# Finding the biaxial strain in its plane that gives InAsS4 (single layer) a target mean nearest-neighbour distance

Using PBE in VASP, the biaxial strain in its plane was adjusted from run to run to bring the mean nearest-neighbour distance of InAsS4 (single layer) to 2.480 Å, within 0.001 Å. The available settings are limited to 0, +1, +2 and +4 %.

At +1 %, the starting point, the result is 2.461 Å. The value so far is too low. Since stretching a crystal usually moves its atoms apart, the next run used +2 %, which gave 2.467 Å. On a straight-line estimate the target falls at about +4.2 %, so the next run is at the nearest setting, +4 %. It gives 2.480 Å. That lies close enough to 2.480 Å, and the search stops after three runs.